The target is an ionisation energy of 5.92 eV, with a tolerance of 0.09 eV, among 12 films that contain indium. Each candidate is calculated separately with PBE in GPAW. These runs start from structures that had already been relaxed with PBEsol. Here is the band gap of each candidate, taken from earlier calculations:

```
candidate          crystal structure                    film  band gap (eV)
InBP2(11-20)                     R3m                   3.6 Å            1.2
GaIn2P3(100)                   I-4m2                   8.1 Å            1.2
In2S3(0001)                     R-3c                   5.9 Å            1.4
GaInSbN(11-20)                  P3m1                   7.7 Å            0.2
Ga2InAs3(110)                 Cmc2_1                   4.0 Å            1.9
ScAlIn2N4(010)                     –  9 Å, Al at the surface            0.8
In2TlP3(11-20)                  P3m1                   8.4 Å            1.1
AlGaIn2P4(010)                    Cm                   6.0 Å            1.1
ScGa2InO6(10-10)               P-3m1                   5.7 Å            2.2
AlGaInAs3(11-20)                P3m1                   4.1 Å            1.7
Hf2In2O7(010)                   C2/m                   9.0 Å            2.8
Ga2InSb2As(11-20)               P3m1                   6.5 Å            0.2
```

Among films that contain indium, a larger band gap has mostly gone with a higher ionisation energy in earlier results, so the next candidate is chosen accordingly.

I started with ScGa2InO6(10-10) and got an ionisation energy of 6.77 eV. The last result lies above the target. Going to a smaller band gap, the choice is In2S3(0001) with 1.4 eV, giving 5.88 eV. With this result inside the tolerance, the search is complete after two runs.